Calculations with PET-OMat-S in UPET are used to find the biaxial strain in the (001) plane that gives Ca3Ga8 (Immm) a mean nearest-neighbour distance of 2.7140 Å, with a tolerance of 0.0020 Å. Runs are available at -1, 0, +1 and +2 % and at no intermediate or further settings.

Starting at +1 %, the calculated value is 2.7346 Å. The result so far is too high. Since stretching a crystal usually moves its atoms apart, the next run used -1 %, which gave 2.7143 Å. This meets the target within the tolerance. The search stops here, with two runs made in total.